NiPd (WC type): thickness of a film with (11-20) faces required for a target surface energy

The question is at which thickness of a film with (11-20) faces the surface energy of NiPd (WC type) reaches 1.913 J/m², within 0.004 J/m². Calculations with PBEsol in VASP answer it. Calculations are available only at 5.3, 6.6, 8 and 9.3 Å.

The search starts at 8 Å, which gives 1.935 J/m². Since the value is too high and one run leaves the direction open, the next run is at 9.3 Å, giving 1.914 J/m². The search thus ends after two runs, the target of 1.913 J/m² being met within the tolerance.